## Finding the share of K replaced by Cs that gives KS (P-62m) a chosen effective electron mass

Using GPAW with r2SCAN, runs at several values of the share of K replaced by Cs are made until the effective electron mass of KS (P-62m) is within 0.004 mₑ of 0.508 mₑ. Runs are available only at the following settings: 0, 16.7, 50, 83.3 and 100 %.

At 100 %, the starting point, the result is 0.598 mₑ. A first run at the edge of the range gave too high a value. There is nothing further out to try, so the search moves inward to 83.3 %, which yields 0.584 mₑ.

Going the same way a bit further, the run at 16.7 % gives 0.526 mₑ. The direction was right, but the step was too small. At 0 %, further along, the result is 0.509 mₑ. That falls within the tolerance, which completes the search in four runs.

Each run described above appears in the table below, in the order in which it was carried out.

| share replaced (%) | electron mass (mₑ) |
|---|---|
| 100 | 0.598 |
| 83.3 | 0.584 |
| 16.7 | 0.526 |
| 0 | 0.509 |